The task is to find which of 12 crystals that contain germanium comes to a mean nearest-neighbour distance of 1.90 Å, allowing 0.03 Å. The candidates are calculated with PBE in VASP, one at a time.

For every candidate, the mean atomic mass is already available, as shown below.

| candidate | structure | mean atomic mass (u) |
|---|---|---|
| ZrTa2Si4Ge2 | C2 | 78.97 |
| Al2Ga2GeO8 | Cm | 30.31 |
| SiGe7 | P3m1 | 67.06 |
| Ni2Pd2SiGe | P-6 | 71.82 |
| YMn2Ge2C | P4/mmm | 59.34 |
| GeTe | zinc blende | 100.11 |
| GeSnPb2Cl8 | Pm | 74.11 |
| In2GeSnO7 | Cm | 48.45 |
| HfSiGeSnO8 | P-1 | 43.83 |
| CoNiGe2 | Pmm2 | 65.72 |
| GeSnC14 | Imm2 | 22.47 |
| Pd3Ru3Si2Ge | P-6 | 83.47 |

Earlier results for crystals that contain germanium show that those with a higher mean atomic mass mostly also have a larger mean nearest-neighbour distance. This was used to guide the choice of candidates. The first candidate is Pd3Ru3Si2Ge, and its mean nearest-neighbour distance comes out as 2.46 Å. This is too high, so the next candidate has a lower mean atomic mass: In2GeSnO7, with 48.45 u. It gives 1.91 Å. After two runs, In2GeSnO7 is found to meet the target, with 1.91 Å.